Setting the band gap of GeO2 (rutile) through the share of Ge replaced by Si

The band gap of GeO2 (rutile) is to be brought to 1.5 eV, within 0.2 eV. The required share of Ge replaced by Si is found by runs with PBE, done in ABINIT 10.8.3. Before these calculations, the structures had been relaxed with PBEsol. Runs are possible only at 0, 25, 50, 75 and 100 %.

The starting point is 100 %. There, 5.4 eV is found.

Too high a value was returned by the first run. That run had been made at an extreme setting. For this reason the remaining candidates all lie on one side, and 75 % is taken next. The result is 3.9 eV.

The last two runs are joined by a straight line. It meets the target at about 35 %. At 25 %, the nearest setting, 2.3 eV is found.

A straight line through the last two runs reaches the target at about 0 %. The nearest available setting is 0 %. It gives 1.6 eV.

This lies within the tolerance of the target. The search is finished after four runs.